At which strain along a shortest lattice vector under uniaxial stress does WMoSe2S2 (single layer) have a band gap of 1.45 eV? A deviation of up to 0.01 eV is accepted. The search uses PBE calculations run in FLEUR. The set of accessible settings is limited to 0, +0.8, +1.6 and +3.2 %.

A first run at +3.2 % gives 1.39 eV. The first run used a setting at one end of the range. Its result was too low. Only settings on one side now remain. The next run uses +1.6 %. It gives 1.45 eV. At +1.6 % the value is 1.45 eV. This is close enough to 1.45 eV. In total, two runs were made.